At which pressure does the minimum direct gap of Mg2Pb (antifluorite) reach 1.064 eV, within 0.030 eV? We answer this with HSE06+D3(BJ) calculations in VASP 6.6.1. A relaxation with r2SCAN precedes these calculations and supplies the crystal structures. For this question, the workflow performs runs at 0, 1.5, 3 and 4.5 GPa and at no intermediate setting.

The search begins at 0 GPa, with a result of 0.705 eV. The opening run at the extreme setting falls short of the target. This leaves settings on one side only, and 1.5 GPa comes next, with a result of 0.896 eV.

A straight line through the two latest results meets the target near 2.8 GPa, so the next run uses 3 GPa and returns 1.068 eV. This value falls within the tolerance, and the search concludes.